Here is our question. At which strain along [100] under uniaxial stress does the density of W4Se7S (Cm) reach 8.94 g/cm³, within 0.02 g/cm³? We answer it with r2SCAN+rVV10 calculations in VASP. Keep in mind that only a few settings are available. They are -1.5, 0, +1.5 and +3 %.

Our starting point is +3 %. There the calculation gives 8.72 g/cm³. The current value is too low. Here the physics helps, since stretching a crystal usually lowers its density. The next setting is therefore +1.5 %. It gives 8.82 g/cm³. The last two runs define a straight line. That line hits the target near −0.3 %. We run at 0 %, the nearest setting, and obtain 8.94 g/cm³. We have hit the target within the tolerance. The search is over.